The question was which of 9 crystals of 5 elements reaches a band gap of 1.538 eV within 0.100 eV, and we answered it by calculating one candidate at a time with PBE in CP2K 2026.2. The geometries used here come from earlier relaxations with PBEsol. For each candidate the mean atomic mass was known beforehand, as the table shows.

```json
[
  {"candidate": "CaLiHfNbO6 (F-43m)", "mean atomic mass (u)": 41.44},
  {"candidate": "Ba2Pd4Sb2PN (P4mm)", "mean atomic mass (u)": 98.88},
  {"candidate": "Ti2CoCu2Pt2Ru (Pmmm)", "mean atomic mass (u)": 96.62},
  {"candidate": "Ta3NbV2AsP5 (Cm)", "mean atomic mass (u)": 80.62},
  {"candidate": "Y3CuTeSeS3 (P-6)", "mean atomic mass (u)": 70.33},
  {"candidate": "SrMgZrHfO6 (Pmm2)", "mean atomic mass (u)": 47.76},
  {"candidate": "SiGeSnCO8 (Imm2)", "mean atomic mass (u)": 29.95},
  {"candidate": "K2Li8NbSbO10 (P1)", "mean atomic mass (u)": 23.11},
  {"candidate": "SrMgHfPbO6 (Pmm2)", "mean atomic mass (u)": 59.36}
]
```

Earlier results for crystals of 5 elements show that those with a higher mean atomic mass mostly have a smaller band gap, which guides the choice among these candidates.

1. The first candidate is SiGeSnCO8, whose band gap comes out as 1.940 eV.
2. This is too high, so we turned to a crystal with a higher mean atomic mass: CaLiHfNbO6, whose mean atomic mass is 41.44 u, gives 2.629 eV.
3. The outcome for CaLiHfNbO6 runs against the rule of thumb, showing that the mean atomic mass does not account for everything. The search continued. Since the result is too high, we chose SrMgHfPbO6, whose mean atomic mass is higher at 59.36 u, and obtained 1.479 eV.

SrMgHfPbO6 meets the target with 1.479 eV, after three runs in total.